Which of the 10 crystals that contain scandium reaches a transverse speed of sound of 4.34 km/s, within 0.05 km/s, follows from calculations with rigid-ion Morse in LAMMPS, run for one candidate at a time. For every candidate, the mean atomic mass is already known and appears in the table.

```
candidate,mean atomic mass (u)
Mg2Sc3AlO8 (R-3m),24.18
ScAl3O6 (R-3),22.19
MgScZnAl3O8 (R3m),24.54
ScAlO3 (Cm),23.99
MgSc2O4 (R3m),25.46
ScAlO3 (P4/mbm),23.99
MgSc2GeO6 (P2_1/c),28.28
Sc2ZnO4 (spinel),31.33
Sc2O3 (R-3c),27.58
ScAl3O6 (R32),22.19
```

Earlier results for crystals that contain scandium show that those with a higher mean atomic mass mostly have a lower transverse speed of sound. This guides the choice of candidates.

A calculation for ScAl3O6 (R32), the first candidate, gives a transverse speed of sound of 5.09 km/s. The result exceeds the target. The search moves to a higher mean atomic mass and takes Sc2O3 (27.58 u), which gives 5.04 km/s. Too high. A candidate with a higher mean atomic mass follows, namely Sc2ZnO4 at 31.33 u, and yields 4.15 km/s. Since the value lies below the target, the search picks MgSc2GeO6, whose mean atomic mass of 28.28 u is lower. It gives 4.51 km/s. After four runs, the search stops with no crystal found. The results and the guiding rule give the wanted crystal a mean atomic mass between 28.28 u and 31.33 u, yet none of the untried candidates lies there. MgSc2GeO6 comes closest, with 4.51 km/s.